The biaxial strain in the (100) plane at which the density of W4TeSe7 (Cm) attains 9.832 g/cm³, within 0.030 g/cm³, was located by means of PET-OMat-S+D3(BJ) calculations in UPET 0.3.1. Runs are available at -2.4, -1.2, 0, +1.2 and +2.4 % and at no other settings.

An initial calculation at 0 % returned 9.502 g/cm³. The current result was too low, and given that stretching a crystal usually lowers its density, the appropriate next setting was -2.4 %. This run returned 9.844 g/cm³. With this value inside the tolerance, the search was concluded.